Among 8 crystals of space group Pm, a crystal with an effective electron mass of 0.471 mₑ, within 0.010 mₑ, was sought. Candidates were calculated one after another with r2SCAN+D3(BJ) in VASP 6.6.1. The crystal structures had been relaxed beforehand with PBE+D3(BJ).

The band gap of each candidate was known from earlier calculations and is listed in the table below.

```
candidate    band gap (eV)
Sb8SeS11               1.3
Bi2Sb2Se3S3            0.4
Sb8Se5S7               1.1
Sn4Se5S3               0.8
BiSb3Te4Se2            0.3
Bi2Sb2Te5S             0.4
SiSnSe2S2              0.4
GeSnSeS3               0.7
```

Earlier results for crystals of space group Pm had shown that those with a larger band gap mostly had a larger effective electron mass. This guided the choice of candidates. First, SiSnSe2S2 was calculated, giving 0.263 mₑ. A result that low called for a larger band gap. The next candidate, Sb8Se5S7, with a band gap of 1.1 eV, gave 0.373 mₑ. The value lay below the target. Sb8SeS11, with a larger band gap of 1.3 eV, was calculated next and gave 0.465 mₑ. With this result, the crystal that had been sought was found after three runs.